### Choosing the strain along [100] under uniaxial stress that gives CdH2O2 (Cm) a wanted volume per atom

Here the task is to find which strain along [100] under uniaxial stress gives CdH2O2 (Cm) a volume per atom of 9.366 Å³, within 0.005 Å³, and LDA calculations in VASP do the work. We're limited here, because the only settings available for a run are -2, -1, 0, +1 and +2 %.

The first run is at +1 %, and it comes out at 9.390 Å³. What we have so far is too high. Physics helps here: stretching a crystal usually gives it more volume. Following that, the next setting is -1 %, and it gives 9.344 Å³. Following a straight line through the last two results lands us near 0.0 %. Running at the closest setting, 0 %, we get 9.368 Å³. That is close enough, and with three runs made the search is finished.